**Finding the share of Cl replaced by Br that gives NaCl (rock salt) a wanted longitudinal speed of sound**

The question here concerns NaCl (rock salt): what share of Cl replaced by Br brings its longitudinal speed of sound to 3.37 km/s, give or take 0.06 km/s? Calculations with PET-OMAD-S, carried out in UPET, provide the answer. The settings available for the runs are limited to 0, 25, 50, 75 and 100 %.

The first run, at 0 %, gives 4.56 km/s.
With the first setting at the end of the range giving a value that is too high, there is only one direction left in which to look. The search therefore continues with 25 %, which yields 4.18 km/s.
A straight line through the last two runs reaches the target at about 78 %. The nearest available setting is 75 %, and there the result is 3.59 km/s.
If the last two results are joined by a straight line, the target falls at about 94 %. The closest setting on offer is 100 %, which gives 3.37 km/s.
With this result inside the tolerance, the search stops, having taken four runs in total.

The following table brings together all of these runs and keeps them in the order in which they were made.

```json
[
  {"share replaced (%)": 0, "longitudinal speed of sound (km/s)": 4.56},
  {"share replaced (%)": 25, "longitudinal speed of sound (km/s)": 4.18},
  {"share replaced (%)": 75, "longitudinal speed of sound (km/s)": 3.59},
  {"share replaced (%)": 100, "longitudinal speed of sound (km/s)": 3.37}
]
```